Runs with PBEsol in Quantum ESPRESSO are used to find the biaxial strain in the (001) plane at which SrO (rock salt) reaches a maximum zone-centre phonon frequency without LO shift of 205.22 cm⁻¹. A deviation of up to 2.00 cm⁻¹ is accepted. Calculations are available only at 0, +0.75, +1.5 and +2.25 %.

The search starts at +0.75 %. The result is 216.63 cm⁻¹.

This value is too high. One run does not show which way to go. A second run is therefore made at +2.25 %. It gives 237.79 cm⁻¹.

By a straight line through the last two results, the target lies at about -0.06 %. Of the available settings, 0 % is nearest. It yields 204.61 cm⁻¹.

The tolerance is met. The search took three runs in total.